At what biaxial strain in the (001) plane is the strain normal to the plane of FePd3 (Cu3Au type) equal to 3.564 %, within 0.300 %? MEAM calculations in LAMMPS give the answer. Calculations can be done at -2.4, -1.2, +1.2 and +2.4 % and at no other setting.

The search starts at +2.4 %, with a result of −3.446 %. The current value is too low. It is known that a crystal that is stretched in a plane usually gets thinner across it. This points to +1.2 %, and the run there gives −1.723 %.

The last two results, joined by a straight line, hit the target at about −2.5 %. A run at −2.4 %, the nearest setting, gives 3.462 %. Close enough to the target. Search finished after three runs.